We want the biaxial strain in the (001) plane at which ZnCd3Te4 (Cm) has a mean nearest-neighbour distance of 2.702 Å, give or take 0.002 Å. The runs below use LDA in SIESTA. The settings available are -3, -1.5, 0, +1.5 and +3 %. No other values can be run.

The run at −3 % is the starting point, and it yields 2.692 Å. At this point the result is too low. The physics helps here: stretching a crystal usually moves its atoms apart. So 0 % is the sensible next step, and it returns 2.713 Å.

Fitting a straight line to the last two runs suggests −1.6 %. The closest setting on offer is −1.5 %, and the result is 2.702 Å. The result is within the tolerance around the target, which ends the search after three runs.